**Target mean nearest-neighbour distance within a set of crystals of space group P4/mmm**

Using SevenNet 0.13.0 with SevenNet-0, the mean nearest-neighbour distance is calculated for candidates from 9 crystals of space group P4/mmm, one at a time, until one reaches 2.7096 Å within 0.0400 Å.

For each candidate, the mean atomic mass is available in advance, as follows.

```
candidate  mean atomic mass (u)
Ti2SnPbS6                  61.4
Ca2NbSnO6                  38.8
Sc3GaN4                    32.6
ScHF2                      21.0
Mn2ZnAu                    93.1
SrZrTi2O6                  37.1
ZrHfS4                     66.3
Sn2SeS                     87.1
SrHfZn2                    99.2
```

For crystals of space group P4/mmm, previous results indicate that the mean nearest-neighbour distance is mostly larger where the mean atomic mass is higher, and the search makes use of this.

Ti2SnPbS6 is taken first, and its mean nearest-neighbour distance is 2.5531 Å. Since the result is below the target, ZrHfS4 is chosen next for its higher mean atomic mass of 66.3 u. Its result is 2.6984 Å. The result is within tolerance of the target, which identifies this as the crystal sought.